Tuning the volume per atom of NiF2 (rutile) by adjusting the biaxial strain in the (001) plane

Our target is a volume per atom of 10.860 Å³ for NiF2 (rutile), within 0.030 Å³, and the setting to vary is the biaxial strain in the (001) plane. Each run is a PBEsol calculation in VASP. Any answer has to come from a short list, since runs are available at -2.4, -1.2, 0, +1.2 and +2.4 % and nowhere in between.

A first calculation at +2.4 % comes out at 11.138 Å³. Because stretching a crystal usually gives it more volume, a value that is too high points towards +1.2 %. Running that setting yields 10.997 Å³. The linear estimate from the two latest runs is about 0.0 %. Running at 0 %, the nearest possible setting, gives 10.856 Å³. This falls within the tolerance of the target, and the search ends after three runs.